### Locating a desired elastic constant C44 among crystals that contain indium

I searched 10 crystals that contain indium for an elastic constant C44 of 19.71 GPa within 3.00 GPa. The elastic constant C44 of each candidate was computed individually with MACE-MPA-0 in MACE 0.3.16.

Earlier calculations provide the following values of the mean nearest-neighbour distance for the candidates.

| candidate | structure | mean nearest-neighbour distance (Å) |
|---|---|---|
| ThInIr | P-62m | 2.91 |
| Sc6InN7 | R-3m | 2.26 |
| InAg5PO6 | P312 | 2.02 |
| Ti12In2SiSn | P-6m2 | 2.84 |
| Ti4AlInN2 | P-6m2 | 2.29 |
| Al4InSb4As | R3m | 2.64 |
| InCo4Ge3 | R3 | 2.41 |
| InAuPd3Sn | P3m1 | 2.77 |
| InPbSe2 | P4/mmm | 3.04 |
| Ga2InAsP2 | P3m1 | 2.45 |

In earlier results for crystals that contain indium, those with a larger mean nearest-neighbour distance mostly had a lower elastic constant C44. I relied on this when choosing the next candidate.

1. A first calculation for InAuPd3Sn gave 13.79 GPa.
2. To bring the value up, I chose Al4InSb4As, whose mean nearest-neighbour distance is smaller at 2.64 Å. Its result was 19.91 GPa.

That places the crystal within the tolerance, and the search among the candidates ended there.